### Setting pressure to obtain a target lattice parameter a for Ge2Sn4Te3Se3 (P2/m)

This search looked for the pressure that brought the lattice parameter a of Ge2Sn4Te3Se3 (P2/m) to 7.21 Å, with a tolerance of 0.01 Å, using LDA in CP2K. Runs were possible only at the following settings: 0, 2, 4 and 8 GPa.

At 0 GPa, the first run gave 7.29 Å. The run left the value too high. As pressure usually shortens the lattice parameters, the setting was moved to 2 GPa, and the result was 7.21 Å. This was within the tolerance of the target, and the search ended after two runs.